**Locating the share of Br replaced by Cl at which Zn2PBr (P3m1) attains a required volume per atom**

The aim here is to find the share of Br replaced by Cl for which Zn2PBr (P3m1) has a volume per atom of 23.205 Å³, to within 0.080 Å³. Calculations were carried out with VASP 6.6.1 at the PBE+D3(BJ) level. Runs are available at 0, 33.3, 66.7 and 100 % and at no other settings.

The initial setting of 0 % results in 23.422 Å³.

Since the first run was made at an extreme setting and the value obtained was too high, the remaining settings all lie on one side. Of these, 33.3 % is the next, and it gives 23.024 Å³.

The search ends without a setting inside the tolerance. The results for 0 % and 33.3 %, which are neighbours in the list of available settings, bracket the target of 23.205 Å³. The nearer result is that for 33.3 %, namely 23.024 Å³, and a straight line between the two would meet the target at about 18 %.